Screening films with (001) faces by maximum atomic spin moment

The question now is which of 15 films with (001) faces has a maximum atomic spin moment of 2.261 μB, to within 0.100 μB. I calculate the maximum atomic spin moment with PBEsol in GPAW 26.7.0, one candidate at a time. The crystal structures had been relaxed beforehand with a different method, PBE. From earlier calculations I already know the density of states near the Fermi level of each candidate:

\begin{tabular}{lrrr}
\hline
candidate & crystal structure & film & DOS within 0.2 eV of the Fermi level (states/eV per atom) \\
\hline
Ni(001) & fcc & 8.8 Å & 1.757 \\
Fe3Co2(001) & – & 9 Å, Co at the surface & 1.462 \\
Ni2WMo(001) & – & 11 Å, W at the surface & 1.546 \\
FeNiCuO3(001) & – & 13 Å, Cu at the surface & 0.538 \\
Fe(001) & – & 9 Å, Fe at the surface & 0.885 \\
Ti2FeS4(001) & C2/m & 10.5 Å & 0.789 \\
Ta2Fe(001) & – & 10 Å, Fe at the surface & 1.598 \\
Fe2NiO3(001) & – & 13 Å, Fe at the surface & 0.729 \\
Ti4PtSi3(001) & – & 10 Å, Pt at the surface & 0.985 \\
Sr2CrO4(001) & I4/mmm & 12.7 Å & 0.419 \\
FeB(001) & Pnma & 4.0 Å & 0.411 \\
Co2Pd3(001) & – & 10 Å, Co at the surface & 1.305 \\
Co(001) & Fd-3m & 4.3 Å & 1.363 \\
Fe3Cu2(001) & – & 9 Å, Cu at the surface & 0.813 \\
Ga2FeCo3As2(001) & – & 9 Å, Fe at the surface & 0.918 \\
\hline
\end{tabular}

I rely on a pattern seen earlier for films with (001) faces: those with a higher density of states near the Fermi level mostly show a smaller maximum atomic spin moment.

For Fe3Cu2(001), the first candidate, I find 2.415 μB. Too high, then. I move to Fe(001), whose density of states near the Fermi level is higher at 0.885 states/eV per atom, and get 2.624 μB. This goes against the rule of thumb: Fe(001) takes me further from the target. So the density of states near the Fermi level is not the whole story, and I keep going. Since the value lies above the target, I choose a crystal with a higher density of states near the Fermi level. This is Ti4PtSi3(001) (0.985 states/eV per atom), which gives 0.000 μB. From a linear estimate based on the last two results, the target should lie near a density of states near the Fermi level of 0.899 states/eV per atom. The closest remaining candidate is Ga2FeCo3As2(001) (0.918 states/eV per atom). It gives 2.254 μB. This is near enough to 2.261 μB, and I take this crystal as the one sought.